For W2SeS3 (Cm), we are looking for the biaxial strain in the (100) plane that gives a density of 7.801 g/cm³ within 0.020 g/cm³. Each run is a rev-vdW-DF2 calculation in VASP 6.6.1. The available settings are -1.2, 0, +1.2 and +2.4 %, and nothing in between can be run.

At 0 %, the starting point, the result is 8.052 g/cm³. So far the result is too high. Since stretching a crystal usually lowers its density, we moved to +1.2 % next, and that gave 7.919 g/cm³.

A linear estimate from the last two runs points to about +2.3 %. The nearest available setting is +2.4 %, and it gives 7.790 g/cm³. This meets the target of 7.801 g/cm³ within the tolerance, and the search is finished.